The question for InAs (zinc blende) is at which share of In replaced by Ga its longitudinal speed of sound reaches 4.36 km/s, within 0.04 km/s. We answer it with PBEsol calculations in VASP. The setup allows runs at 0, 25, 50, 75 and 100 % only, and nothing in between.

The search begins at 25 %, with a result of 4.18 km/s. This is too low. A single run says nothing about which way the value moves, so we tried 75 % as well and got 4.55 km/s. A straight line through the last two runs reaches the target at about 49 %. The nearest setting available is 50 %, and it gives 4.35 km/s. The value is within the tolerance, and we stopped the search at this point, after three runs in total.